Matching a chosen minimum direct gap within a set of crystals of space group I-4m2 that contain sulfur

We calculate the minimum direct gap of 15 crystals of space group I-4m2 that contain sulfur with PBEsol in the unnamed plane-wave code, one candidate at a time, until one comes within 0.080 eV of 0.424 eV. From earlier calculations, the formation energy of every candidate is already known:

| candidate | formation energy (eV/atom) |
|---|---|
| Mg5Te4S | −0.9205 |
| Zn3Cd2SeS4 | −0.7143 |
| Cd5TeSe2S2 | −0.5456 |
| Mg2Zn3SeS4 | −1.0059 |
| MgZn4S5 | −0.9411 |
| Zn3Be2SeS4 | −0.8616 |
| Mg2Zn2CdS5 | −1.0156 |
| Ga2CuPS2 | −0.5339 |
| Zn3Hg2SeS4 | −0.5504 |
| Cd5S4O | −0.6902 |
| Al2CuAsS2 | −0.6694 |
| Sc2SeS2 | −1.6448 |
| Cd5Se2S3 | −0.6094 |
| Zn5Se2S3 | −0.7576 |
| ZrHfSi2S8 | −1.0711 |

Earlier results for crystals of space group I-4m2 that contain sulfur show that those with a higher formation energy mostly have a smaller minimum direct gap. This guides which candidate to try next. The first candidate is MgZn4S5, and its minimum direct gap comes out at 2.245 eV. Too high, so we pick a candidate with a higher formation energy. Ga2CuPS2 has −0.5339 eV/atom and gives 0.415 eV. Since the value is within the tolerance, this is the crystal the search was meant to find.